Goal for Mg3ZnO4 (Cmmm): find the share of Mg replaced by Sn at which its density reaches 5.5 g/cm³, within 0.1 g/cm³. We calculate this with r2SCAN in VASP 6.6.1. The available settings are limited to 0, 33.3, 66.7 and 100 %, and the answer must be sought among these.

The first run, at 100 %, gives 7.1 g/cm³. Since the first run already used an extreme setting and its value was too high, the search can only move one way. 33.3 % is next and gives 5.4 g/cm³. That is within the tolerance, so the search stops here after two runs. If we interpolate between the runs, the exact value of 5.5 g/cm³ falls at about 37.2 %.